We determine the share of In replaced by Ga at which In2HgSe4 (I-4) has a volume per atom of 27.20 Å³. The tolerance is 0.10 Å³. Calculations use r2SCAN as implemented in VASP. Calculations are available only at 0, 25, 50, 75 and 100 %.

The initial setting is 0 %. It yields 29.46 Å³.
The opening run, at an extreme setting, returns too high a value. This leaves settings on one side only. With 50 %, the result is 27.51 Å³.
The direction is correct and the distance is not yet sufficient. A run at 75 % returns 27.14 Å³.
This is within the tolerance, so no further run is needed.